## Setting pressure to reach a chosen minimum direct gap in Mg4ZnCdO6 (P2/m)

The aim is to find the pressure at which Mg4ZnCdO6 (P2/m) attains a minimum direct gap of 3.65 eV (tolerance 0.03 eV). Calculations with r2SCAN in VASP 6.6.1 are used to answer this. All calculations start from geometries previously relaxed with PBEsol. The runs were restricted to 0, 4, 8, 12 and 16 GPa, and no other settings can be evaluated.

The search begins at 0 GPa, which gives 3.27 eV.

An extreme setting was used for the first run, and the resulting value fell short of the target. The remaining settings all lie on one side of it. Of these, 4 GPa came next and gave 3.41 eV.

The straight line through the previous two results meets the target at about 10.9 GPa. Taking the nearest available setting, 12 GPa, the value obtained is 3.67 eV.

The target is thereby reached within the tolerance, which ends the search after a total of three runs.

The complete record of runs, in the order in which they were made, is as follows.

| pressure (GPa) | minimum direct gap (eV) |
|---|---|
| 0 | 3.27 |
| 4 | 3.41 |
| 12 | 3.67 |